For ZrHf2BC2 (P3m1), the strain along [0001] under uniaxial stress is sought at which the density amounts to 10.027 g/cm³, with a tolerance of 0.008 g/cm³. Calculations with PBE in VASP serve to find it. The settings open to calculation are restricted to -1, 0, +1 and +2 %.

A first calculation is made at 0 %, giving 10.127 g/cm³.

Because the current result is too high and stretching a crystal usually lowers its density, the search proceeds to +2 %. The value found there is 10.026 g/cm³. The target is thus met at +2 %, with 10.026 g/cm³, after two runs.